Which of 11 crystals of three elements reaches a maximum zone-centre phonon frequency without LO shift of 605 cm⁻¹ within 20 cm⁻¹? We answer this by calculating each candidate in turn with PBEsol in the unnamed code.

Previous calculations supply the mean nearest-neighbour distance for each candidate, listed here.

```
candidate	mean nearest-neighbour distance (Å)
BeCd4Se5 (I-4)	2.4307
WGeC2 (P-4m2)	2.0202
Ca3CdO4 (P4/mmm)	2.3482
V2W3N5 (P-6m2)	2.1152
NiIrSi2 (Pmm2)	2.3571
TaWGe (P4/nmm)	2.6262
NbMnC (Pnc2)	2.0457
Y3Mg2Sn (P-3m1)	3.1562
ZrTiGe (I4/mmm)	2.6193
LaTaO4 (Cmc2_1)	2.0178
Ac2ZnPb (Heusler)	3.4521
```

The choice follows a trend in earlier results for crystals of three elements: a larger mean nearest-neighbour distance usually comes with a lower maximum zone-centre phonon frequency without LO shift. WGeC2 comes first and gives 667 cm⁻¹. The result exceeds the target. We therefore pick V2W3N5, whose mean nearest-neighbour distance is larger at 2.1152 Å, and obtain 617 cm⁻¹. This crystal is the one the search looks for, so it ends here.